I looked for a crystal among 9 crystals that contain mercury with a maximum atomic spin moment of 0.95 μB within 0.20 μB, calculating one candidate at a time with PBE+U in VASP 6.6.1. The volume per atom for each candidate, from earlier calculations:

| candidate | structure | volume per atom (Å³) |
|---|---|---|
| Fe4Hg3O6F6 | I-42m | 19.6 |
| Gd2HgSi3 | P6/mmm | 21.1 |
| V8MnHg3O16 | Pm | 12.5 |
| MnHgF5 | P2_1/c | 15.4 |
| V2HgP2O10 | Fdd2 | 11.6 |
| VHgF4 | I4_1md | 16.1 |
| Na2FeHgF7 | Ima2 | 15.5 |
| CrHgSbO4 | Pnma | 16.6 |
| Eu13Mn4Hg7 | R3m | 32.9 |

In earlier results for crystals that contain mercury, the maximum atomic spin moment was mostly larger where the volume per atom was larger. I took this as the guide for the search.

1. For Fe4Hg3O6F6, the first candidate, the result is 4.09 μB.
2. Too high. I moved to a smaller volume per atom with V2HgP2O10 (11.6 Å³), which gives 1.07 μB.

This crystal is the one being sought, so the search ends after two runs.